The target is a density of states near the Fermi level of 0.81 states/eV per atom, with a tolerance of 0.03 states/eV per atom, among 10 films with (110) faces that contain tungsten. Each candidate is calculated separately with PBEsol in the unnamed code. For each candidate, the mean nearest-neighbour distance from earlier calculations is as follows.

```
candidate          crystal structure                     film  mean nearest-neighbour distance (Å)
W6Mo(110)                       C2/m                    4.3 Å                               2.4930
W3SO5(110)                         –   10 Å, S at the surface                               2.0015
TaWMo2(110)                  Heusler                    6.7 Å                               2.6819
W3SeO5(110)                        –  10 Å, Se at the surface                               2.0241
Ta10CuRuW8(110)                    –   9 Å, Cu at the surface                               2.6845
MnCo2Ni2Pt2W(110)                  –    8 Å, W at the surface                               2.4460
WP2(110)                        C2/m                    8.7 Å                               2.3653
TiWSi2Ge2(110)                  F222                    6.2 Å                               2.4985
NiW(110)                           –    9 Å, W at the surface                               2.5449
Ni5Ru2W3(110)                      –   9 Å, Ru at the surface                               2.5069
```

For films with (110) faces that contain tungsten, earlier results link a larger mean nearest-neighbour distance to a higher density of states near the Fermi level in most cases. This is used to pick the next candidate.

First up is WP2(110). Its density of states near the Fermi level comes out at 0.48 states/eV per atom. To bring the value up, the next candidate has a larger mean nearest-neighbour distance: Ta10CuRuW8(110) (2.6845 Å). The result is 0.79 states/eV per atom. This is close enough to 0.81 states/eV per atom, and the search ends here after two runs.